This section asks which pressure gives NaSn2BiO6 (P4mm) a band gap of 1.04 eV, within 0.02 eV, and answers it with PBE calculations in VASP 6.6.1. Calculations can be done at 0, 1.5, 3 and 4.5 GPa and at no other setting.

A first calculation at 0 GPa yields 0.91 eV. A value that is too low at the outermost setting leaves a single direction open. The search therefore continues with 1.5 GPa and obtains 1.05 eV. This is within the tolerance, and the search ends. An interpolation between runs puts the exact value of 1.04 eV at about 1.39 GPa.